Here we search among crystals. There are 13 crystals that contain zinc to choose from. We want a band gap of 1.13 eV (within 0.10 eV). Each calculation uses FLEUR with PBEsol and covers one candidate. All structures had already been relaxed with r2SCAN. The calculations here used those structures. Each candidate's mean atomic mass is known in advance. The table gives it:

```
candidate    structure  mean atomic mass (u)
TiZnF6             R-3                    28
Zr2TiZn3N6        P31m                    43
Zn2Cd2Se3S          Pm                    78
Mg5ZnS6           C2/m                    32
Mg2ZnCdO4         P3m1                    36
Zn2AlInO5     P6_3/mmc                    39
Ta2ZnO6       P4_2/mnm                    58
ZnAgH2          P4/mmm                    44
Mg3ZnSe4        P4/mmm                    57
Zn3CdTe2Se2       P3m1                    90
Ca3ZnO4          Pm-3m                    31
Mg2ZnGe3S6        P2/m                    44
SrTiZnNi2         Amm2                    64
```

Among crystals that contain zinc, a higher mean atomic mass mostly goes with a smaller band gap. This guides our choice.

1. Candidate one is TiZnF6, with a result of 4.26 eV.
2. Too high, so the next pick has a higher mean atomic mass. That is SrTiZnNi2, at 64 u, and it comes out at 0.00 eV.
3. A linear estimate gives a mean atomic mass of about 54 u. We choose Mg3ZnSe4, whose mean atomic mass of 57 u is the closest remaining. The calculation gives 0.29 eV.
4. A linear estimate from the last two results points to a mean atomic mass near 37 u. The closest remaining candidate is Mg2ZnCdO4, with 36 u. Its result is 0.79 eV.
5. Since the value is too low, a crystal with a lower mean atomic mass is chosen next. This is Ca3ZnO4, with 31 u, and it gives 1.07 eV.

This crystal meets the target, 1.13 eV, and we stop after five runs.